**Determination of the biaxial strain in the (001) plane at which SiC (zinc blende) attains a target volume per atom**

The aim was to find the biaxial strain in the (001) plane for which the volume per atom of SiC (zinc blende) equals 10.2 Å³ to within 0.1 Å³. To this end, SevenNet-l3i5 calculations were run with SevenNet 0.13.0. The accessible settings are restricted to -2.4, -1.2, 0, +1.2 and +2.4 %, and no runs are possible at any other value.

The first run, at 0 %, gave 10.5 Å³.
So far the result is too high. It is known that stretching a crystal usually gives it more volume. Accordingly, -2.4 % is chosen as the next setting, and 10.2 Å³ is obtained.
This lies within the tolerance, and the search is ended.